Which of 8 crystals that contain tin has a maximum zone-centre phonon frequency without LO shift of 577.02 cm⁻¹, within 10.00 cm⁻¹? The maximum zone-centre phonon frequency without LO shift is calculated for one candidate at a time with PET-OMat-S in UPET. The mean nearest-neighbour distance of each candidate, known from earlier calculations, is listed below.

| candidate | structure | mean nearest-neighbour distance (Å) |
|---|---|---|
| YPt2Sn2 | I4/mmm | 2.820 |
| TiGeSnC | Pmm2 | 2.220 |
| Ni2CuSn | F-43m | 2.591 |
| CdSnTeSe | P3m1 | 2.812 |
| Ag2PdSn | Pmmn | 2.846 |
| Cu2AgSn | Amm2 | 2.723 |
| Fe4Si3Sn | R3 | 2.340 |
| ZnCu2SnSe3S | Cm | 2.383 |

The choice is guided by earlier results for crystals that contain tin, in which the maximum zone-centre phonon frequency without LO shift is mostly lower where the mean nearest-neighbour distance is larger.

For Ag2PdSn, the first candidate, the maximum zone-centre phonon frequency without LO shift comes out as 161.37 cm⁻¹. Too low, so the search turns to a smaller mean nearest-neighbour distance, choosing Fe4Si3Sn (2.340 Å), which gives 411.93 cm⁻¹. To raise the result, TiGeSnC, with a smaller mean nearest-neighbour distance of 2.220 Å, is calculated next: 578.45 cm⁻¹. The search ends here, as this crystal fulfils the requirement.